Reaching a set band gap in CdSi2SnO6 (C2/c) by varying the biaxial strain in the (001) plane

The question is which biaxial strain in the (001) plane gives CdSi2SnO6 (C2/c) a band gap of 2.986 eV, to within 0.020 eV. I answered it with optB88-vdW calculations in SIESTA. The crystal structures used here were relaxed with r2SCAN first. Runs are only available at -2.4, -1.2, 0, +1.2 and +2.4 %.

Starting at -1.2 %: 3.083 eV. That is too high, and one run doesn't tell which way to go, so I tried -2.4 %: 3.172 eV. Drawing a straight line through the last two results gives about +0.1 %. At 0 %, the closest setting, the result is 2.992 eV. That is within the tolerance, so the search stops here.